# Locating a target Poisson's ratio for ScNiSb (half-Heusler) by varying the share of Ni replaced by Pd

For ScNiSb (half-Heusler), the aim is a Poisson's ratio of 0.2944, within 0.0030, and the quantity to be varied is the share of Ni replaced by Pd. The calculations were carried out at the PET-OMAD-S level in UPET 0.3.1. Calculations are, however, available only at 0, 25, 50, 75 and 100 %, so the answer must be drawn from these settings alone.

A first calculation at 100 % produces 0.3097. At the extreme setting tried first, the value came out too high. This leaves only the settings on one side of it, and of these 50 % is the next to be tried, yielding 0.2795.

Drawing a straight line through the two most recent results, one expects the target at roughly 75 %. At 75 %, the nearest available setting, the value is 0.2957. The result lies within the tolerance, so no further runs are needed.